The question is which of 11 crystals of three elements has a minimum optical phonon frequency of 134 cm⁻¹, within 5 cm⁻¹. I calculated the minimum optical phonon frequency with r2SCAN in the unnamed plane-wave code, one candidate at a time. From earlier calculations we already know the bulk modulus of every candidate:

| candidate | structure | bulk modulus (GPa) |
|---|---|---|
| Al2CuPt | P3m1 | 139 |
| HfNbC2 | I4_1/amd | 280 |
| HfTiC2 | P4/mmm | 247 |
| CuAuSn2 | P-3m1 | 90 |
| NiAgSn2 | P-3m1 | 89 |
| SrCuN | P6_3/mmc | 95 |
| Ta2WN3 | P-62m | 335 |
| NbWMo2 | Heusler | 262 |
| In2AuSb3 | Imm2 | 47 |
| Al5InAs6 | Pmm2 | 73 |
| GaCuO2 | R-3m | 175 |

Earlier results for crystals of three elements show that a higher bulk modulus mostly goes with a higher minimum optical phonon frequency, so that's a useful guide for picking the next candidate.

The first calculation is for Al2CuPt. It gives 80 cm⁻¹. Since the result is below the target, I picked a crystal with a higher bulk modulus, HfTiC2 with 247 GPa, and got 220 cm⁻¹. Going by a straight line through the last two results, the target sits at roughly 181 GPa in bulk modulus. Next is GaCuO2 (175 GPa), the closest match left, at 133 cm⁻¹. This one meets the target of 134 cm⁻¹, so the search ends here after three runs.